## Target density among crystals that contain lanthanum

The search covers 14 crystals that contain lanthanum and looks for a density of 6.38 g/cm³ within 0.20 g/cm³. Each candidate is calculated in turn with PBEsol in the unnamed plane-wave code.

The following table gives the mean atomic mass of every candidate, known in advance.

```
candidate     structure  mean atomic mass (u)
LaCeRu2Sn2        P-6m2                   120
LaS2             P4/nmm                    68
LaYPt4Sn4          P4mm                   148
LaCeAl2Sn2        P-6m2                    95
La2MnCdO6           R-3                    54
LaNb2CuO7         I-4m2                    45
LaNi2P2          I4/mmm                    64
Na2La2Si3O10     I4/mmm                    33
LaPdSb2          P4/nmm                   122
La2InNiSb4        P-4m2                   117
LaYO3               R32                    55
LaMg2Ge2          P-3m1                    67
LaAl2SbO6        P4/mmm                    41
La2Al2I        P6_3/mmc                    92
```

In earlier results on crystals that contain lanthanum, mean atomic masses and densities mostly rise together, a higher mean atomic mass going with a higher density. The search relies on this. Starting with LaPdSb2, the result is 8.18 g/cm³. Too high. A candidate with a lower mean atomic mass is next, La2Al2I (92 u), which gives 5.37 g/cm³. From a straight line through the last two runs, the target lies near a mean atomic mass of 103 u. LaCeAl2Sn2 (95 u) is nearest among the rest and gives 6.29 g/cm³. LaCeAl2Sn2 meets the target with 6.29 g/cm³.